The aim is to identify, among 16 crystals of space group P6/mmm, a crystal with a density within 0.200 g/cm³ of 6.358 g/cm³. The density is obtained with PBE in the unnamed code for a single candidate at a time. As a guide, the table below gives the mean atomic mass, which is known for every candidate:

| candidate | mean atomic mass (u) |
|---|---|
| Si8N | 26.52 |
| Pb3Se | 175.14 |
| ScS4 | 34.64 |
| CrB3S2 | 24.76 |
| Nb3WC4 | 63.83 |
| Ni3N2 | 40.82 |
| Al3B2Sb | 37.39 |
| K3ScSi | 38.07 |
| CdH | 56.71 |
| Ba2B5 | 46.96 |
| Ca2SnO3 | 41.14 |
| SiB5C | 13.45 |
| GaH | 35.37 |
| Be3Bi2 | 89.00 |
| SbTe2O3 | 70.83 |
| Sn2Te | 121.67 |

Within crystals of space group P6/mmm, earlier calculations show that a higher density mostly accompanies a higher mean atomic mass. Candidates are chosen with this in mind.

For Ca2SnO3, the first candidate, the calculation yields 3.879 g/cm³.

Since the value is too low, Be3Bi2 is calculated next, its mean atomic mass (89.00 u) being higher. The result is 6.356 g/cm³.

This crystal is the one sought, and the search concludes after two runs.